Which pressure gives Al4InSb5 (R3m) the wanted density

Using UPET with PET-OMat-S, runs for Al4InSb5 (R3m) at different values of pressure are made until the density comes within 0.01 g/cm³ of 4.49 g/cm³. Of all possible settings, only 0, 1, 2 and 3 GPa can be used in a run.

Starting point 0 GPa yields 4.40 g/cm³.

Because pressure raises the density, a value that is too low means stepping toward 2 GPa. Result: 4.58 g/cm³.

Fitting a straight line to the last pair of runs points to about 1.0 GPa. At 1 GPa, the nearest setting on offer, the result is 4.49 g/cm³.

That is within tolerance, so the search stops here.